**Search over the pressure for a desired lattice parameter b of Ti8CN3 (C222)**

Which pressure gives Ti8CN3 (C222) a lattice parameter b of 8.391 Å, within 0.009 Å? To find out, we ran GFN1-xTB calculations in tblite at several settings. The available settings for this search are 0, 4, 8 and 12 GPa, so the answer has to be taken from these alone.

We begin at 0 GPa, which yields 8.519 Å.

With the value too high, the choice of the next setting follows from the fact that pressure usually shortens the lattice parameters. Accordingly, 8 GPa is tried next, and it yields 8.395 Å. This lies within the tolerance, which completes the search.